**Finding a target formation energy among crystals of space group C2/c**

Task: which of 12 crystals of space group C2/c has a formation energy of −0.952 eV/atom, within 0.100 eV/atom? We calculate the formation energy with PBE+D3(BJ) in VASP, one candidate at a time.

Here is the mean nearest-neighbour distance for each candidate, taken from earlier calculations.

| candidate | mean nearest-neighbour distance (Å) |
|---|---|
| HgPSe3 | 2.289 |
| Nb2O5 | 1.863 |
| TiIrBr6 | 2.502 |
| TiBr4 | 2.419 |
| TiCl4 | 2.255 |
| ZrTaSe4 | 2.615 |
| MgSiO3 | 1.704 |
| TaPtSe4 | 2.511 |
| Sb2Te3 | 2.967 |
| PtSnSe4 | 2.553 |
| BiAsN2F2 | 1.834 |
| Hg2IO | 2.392 |

Earlier results for crystals of space group C2/c show a pattern. Those with a larger mean nearest-neighbour distance mostly have a higher formation energy. This guides our choice. First we calculate Sb2Te3. Its formation energy is −0.021 eV/atom. This is too high. So we pick a crystal with a smaller mean nearest-neighbour distance: ZrTaSe4, with 2.615 Å. It gives −1.048 eV/atom. This matches the target of −0.952 eV/atom. The search ends here.